**A screen of films that contain magnesium by band gap**

The candidates are 9 films that contain magnesium, and the target is a band gap of 3.368 eV, within 0.100 eV. Calculations with PBE in GPAW treat them one at a time.

Values of the mean nearest-neighbour distance, known from earlier calculations, are given for each candidate in the table below.

<table>
<tr><th>candidate</th><th>crystal structure</th><th>film</th><th>mean nearest-neighbour distance (Å)</th></tr>
<tr><td>MgZnSeS(11-20)</td><td>P3m1</td><td>6.1 Å</td><td>2.366</td></tr>
<tr><td>SrMgFeO4(001)</td><td>–</td><td>12 Å, Mg at the surface</td><td>2.022</td></tr>
<tr><td>SrMgF4(010)</td><td>Cmc2_1</td><td>7.4 Å</td><td>2.063</td></tr>
<tr><td>MgRh2Bi(10-10)</td><td>–</td><td>7 Å, Mg at the surface</td><td>2.676</td></tr>
<tr><td>MgCdS2(11-20)</td><td>P3m1</td><td>4.1 Å</td><td>2.407</td></tr>
<tr><td>Li2MgGe2Sn(11-20)</td><td>R3m</td><td>6.8 Å</td><td>2.708</td></tr>
<tr><td>MgGeO3(001)</td><td>C2/m</td><td>17.8 Å</td><td>1.882</td></tr>
<tr><td>MgSiO3(11-20)</td><td>R3c</td><td>9.8 Å</td><td>1.752</td></tr>
<tr><td>Mg2TeS(001)</td><td>–</td><td>12 Å, S at the surface</td><td>2.623</td></tr>
</table>

Earlier results for films that contain magnesium show that those with a larger mean nearest-neighbour distance mostly have a smaller band gap, and this guides the choice of candidates. Calculation starts with MgGeO3(001), whose band gap comes out at 2.444 eV. This is too low, so a crystal with a smaller mean nearest-neighbour distance is next: MgSiO3(11-20), with 1.752 Å. It gives 3.367 eV. This crystal is the one sought, which ends the search after two runs.